**Which of the crystals of space group I4mm has the wanted volume per atom**

We search 14 crystals of space group I4mm for a volume per atom of 22.1 Å³, within 0.7 Å³, calculating one candidate at a time with r2SCAN in VASP 6.6.1.

Each candidate's mean atomic mass is already available, as listed here.

| candidate | mean atomic mass (u) |
|---|---|
| SrPd2SbAs | 99 |
| Sr3HfTiO7 | 50 |
| ZrHf2CN2 | 81 |
| TaNbWC3 | 82 |
| Zr3HfSi4Se4 | 73 |
| SnPb4Te2S3 | 130 |
| Ca3HfTiO7 | 38 |
| LaPd2AsP | 92 |
| Ba2Ca2BiPS | 90 |
| Ba3HfTiO7 | 63 |
| Nb2WCN2 | 68 |
| La3BiCl4O4 | 69 |
| ZrTiGe2O6 | 38 |
| BaSrTi2O6 | 42 |

Earlier results for crystals of space group I4mm show that those with a higher mean atomic mass mostly have a larger volume per atom. This guides the choice among the candidates. We begin with Zr3HfSi4Se4. Its volume per atom comes out as 19.0 Å³. The result is below the target. We turn to TaNbWC3, whose mean atomic mass is higher at 82 u, and obtain 10.9 Å³. For TaNbWC3 the value went the wrong way, although the rule of thumb suggested otherwise. The mean atomic mass alone does not decide the outcome. To raise the result, we choose SnPb4Te2S3, whose mean atomic mass of 130 u is higher. The calculation gives 29.6 Å³. Too high. The next candidate should have a lower mean atomic mass, so we take LaPd2AsP (92 u). Its result is 18.6 Å³. The last two results, joined by a straight line, reach the target at a mean atomic mass of about 104 u. Next comes SrPd2SbAs, the closest left at 99 u, which gives 21.8 Å³. This crystal is therefore the one sought, and the search ends after five runs.